**A screen of crystals of space group P-6m2 that contain sulfur for a chosen formation energy**

Goal: a formation energy of -0.80 eV/atom, within 0.03 eV/atom. Candidates: 15 crystals of space group P-6m2 that contain sulfur. Method: r2SCAN+D3(BJ) in GPAW, one candidate per run.

The table lists the volume per atom for each candidate. These values come from earlier calculations.

| candidate | volume per atom (Å³) |
|---|---|
| TaWS4 | 18.67 |
| TaMoS4 | 18.66 |
| ReWTe2S2 | 21.47 |
| ZrMoS4 | 19.99 |
| HfMoS4 | 19.89 |
| TiMoS4 | 18.42 |
| TaTeS | 22.78 |
| Al2SeS | 23.28 |
| TiWSe2S2 | 19.73 |
| TaSnS4 | 20.92 |
| GaInS2 | 23.85 |
| NbTeS | 22.69 |
| WMo2S6 | 18.42 |
| In2SeS | 27.81 |
| WSnSe2S2 | 21.37 |

Earlier results for crystals of space group P-6m2 that contain sulfur give a useful rule. A larger volume per atom mostly comes with a higher formation energy. So the volume per atom guides the choice.

First candidate: In2SeS. Result: -0.71 eV/atom. Since the result is too high, we choose a crystal with a smaller volume per atom. This is GaInS2, at 23.85 Å³. Its result is -0.78 eV/atom. This is the crystal we wanted. It took two runs.